### Finding the thickness of a film with (010) faces at which ZnCd3Se4 (Cm) reaches a chosen minimum direct gap

The question here is at which thickness of a film with (010) faces the minimum direct gap of ZnCd3Se4 (Cm) reaches 2.27 eV, within 0.03 eV. Calculations with rSCAN in VASP answer it. For the crystal structures, a relaxation with another method, PBEsol, was done first. One thing to be aware of is that the setting cannot be varied freely. Runs are possible at 4.2, 6.3, 8.4 and 10.5 Å and at no other values.

A first run at 8.4 Å gives 2.09 eV. That lies below the target, and from one run there is no way to know the right direction. So I checked 10.5 Å, and it gives 1.94 eV. Moving this way made things worse. Going back to the other side, at 6.3 Å, gives 2.25 eV. That is within the tolerance, so the search stops here.